Searching among crystals that contain tin for a crystal with a chosen degree of spin polarisation near the Fermi level

Calculations at the LDA level in VASP are used here to find, one by one, which of 10 crystals that contain tin has a degree of spin polarisation near the Fermi level of 51.5 %, within 0.7 %. As input, the calculations used structures previously relaxed with PBE+D3(BJ). Known values of mean atomic mass for the candidates are collected below.

```json
[
  {"candidate": "VSn2S6", "structure": "P-3m1", "mean atomic mass (u)": 53},
  {"candidate": "VSnTe4", "structure": "P3m1", "mean atomic mass (u)": 113},
  {"candidate": "VSnSe2S2", "structure": "P3m1", "mean atomic mass (u)": 65},
  {"candidate": "VSn2S6", "structure": "C2/m", "mean atomic mass (u)": 53},
  {"candidate": "HfVSnTe6", "structure": "P3m1", "mean atomic mass (u)": 124},
  {"candidate": "VSnSeS3", "structure": "P3m1", "mean atomic mass (u)": 57},
  {"candidate": "VSnTe4", "structure": "P-3m1", "mean atomic mass (u)": 113},
  {"candidate": "VSnSe3S", "structure": "P3m1", "mean atomic mass (u)": 73},
  {"candidate": "VSnSe4", "structure": "P3m1", "mean atomic mass (u)": 81},
  {"candidate": "VSnSe4", "structure": "P-3m1", "mean atomic mass (u)": 81}
]
```

Guiding the choice is a rule from earlier results for crystals that contain tin: as mean atomic mass rises, degree of spin polarisation near the Fermi level mostly falls. Starting with VSnSe4 (P3m1), the calculation gives 65.3 %. Too high. Next is VSnTe4 (P3m1), whose mean atomic mass of 113 u is higher, with a result of 51.7 %. Here the result is within the tolerance around the target 51.5 %, so this is the crystal sought.